The question in this section is which of 11 crystals of space group P3m1 has a minimum direct gap of 0.896 eV, to within 0.060 eV. The minimum direct gap was calculated one candidate at a time with rev-vdW-DF2 in VASP 6.6.1. The geometries come from an earlier relaxation with PBEsol.

The table below gives the mean atomic mass of every candidate, which was known beforehand.

| candidate | mean atomic mass (u) |
|---|---|
| ZnGeO2 | 42.5 |
| MgZnO2 | 30.4 |
| TiSiC2 | 25.0 |
| ScAlInN3 | 38.1 |
| LiAlS2 | 24.5 |
| Si3Ge | 39.2 |
| HfSiC2 | 57.6 |
| GaAlN2 | 31.2 |
| Pb6Te3Se2S | 151.3 |
| Si7Ge | 33.7 |
| ZrSiC2 | 35.8 |

In earlier results for crystals of space group P3m1, the mean atomic mass and the minimum direct gap mostly move in opposite directions, with a higher mean atomic mass going with a smaller minimum direct gap, and this guided the choice. I began with ScAlInN3, which gives 2.246 eV. As this is too high, a crystal with a higher mean atomic mass was needed, and Pb6Te3Se2S, at 151.3 u, gives 0.889 eV. This lies close enough to the target of 0.896 eV, so the search ended with this crystal after two runs.